## CaO (rock salt): setting the maximum zone-centre phonon frequency without LO shift by means of biaxial strain in the (001) plane

This section describes a search for the biaxial strain in the (001) plane that brings the maximum zone-centre phonon frequency without LO shift of CaO (rock salt) to 287.76 cm⁻¹, within 2.00 cm⁻¹. All runs use PBE in VASP. The set of admissible settings is restricted to 0, +1, +2 and +3 %.

At 0 %, the starting point, the calculation returns 259.10 cm⁻¹. With the first run placed at the limit of the range and its value below the target, the choice of direction is fixed. The workflow proceeds to +1 %, for which the result is 274.38 cm⁻¹. Fitting a straight line to the two most recent runs gives an estimate of about +1.9 %. The nearest setting that can be used is +2 %, where the result is 288.33 cm⁻¹. This value agrees with the target of 287.76 cm⁻¹ within the tolerance, so no further run is required.

The table below lists each of the runs described above in the sequence in which they were carried out.

| strain (%) | max. phonon at Γ, no LO shift (cm⁻¹) |
|---|---|
| 0 | 259.10 |
| 1 | 274.38 |
| 2 | 288.33 |